**On the biaxial strain in the (001) plane required for a given density of MoSiGe (I4mm)**

This problem asks for the biaxial strain in the (001) plane that brings the density of MoSiGe (I4mm) to 7.14 g/cm³, within 0.01 g/cm³. Each run is an RPBE calculation in SIESTA. A run may be performed at each of the settings 0, +0.8, +1.6 and +2.4 %, but at no other setting.

A first run is made at 0 %. It gives 7.33 g/cm³. It is known that stretching a crystal usually lowers its density. As the value so far is too high, the next setting lies on the side this indicates, and the run at +1.6 % gives 7.14 g/cm³. This is within the tolerance, and the search ends here.